Which biaxial strain in the (110) plane brings the density of GaN (zinc blende) to 6.22 g/cm³, within 0.02 g/cm³? Calculations with r2SCAN, carried out in the unnamed plane-wave code, settle this. The available runs are limited to -1.2, 0, +1.2 and +2.4 %.

The first run, at 0 %, gives 6.11 g/cm³. At this stage the value is too low. Because stretching a crystal usually lowers its density, the search moves to -1.2 %. The result is 6.22 g/cm³. This value is close enough to the target of 6.22 g/cm³. No further run is needed.